My aim was to find a crystal among 9 crystals that contain antimony with a minimum direct gap of 4.30 eV, allowing a deviation of 0.10 eV. Each candidate was calculated separately with PBE0@PBE in GPAW. Before these calculations, I had relaxed the crystal structures with PBEsol. The candidates and their known mean atomic mass are given in the following table.

```
candidate	structure	mean atomic mass (u)
SrSb2O6	P-31m	47.5
Rb3Sb	P6_3/mmc	94.5
CdSb2O6	P-31m	50.2
Ca4SbBr2N	I-4m2	57.0
Al3SbAs2	P3m1	58.8
Ga4SbAs2P3	Cm	64.3
NaTlSb2S4	C2/m	74.9
Ca3SbAs	Pm-3m	63.4
AlIn2Sb3	P3m1	103.7
```

I chose the next candidate based on earlier results for crystals that contain antimony, where a higher mean atomic mass usually comes with a smaller minimum direct gap.

My first calculation was for SrSb2O6, with a result of 5.67 eV. Because the result was too high, I looked for a higher mean atomic mass and chose Ga4SbAs2P3 at 64.3 u. I got 1.47 eV. The straight line through the two most recent results meets the target at a mean atomic mass of about 53.0 u. The nearest candidate still left was CdSb2O6 (50.2 u), which gave 4.34 eV. This crystal is the one I was looking for, so the search ended there.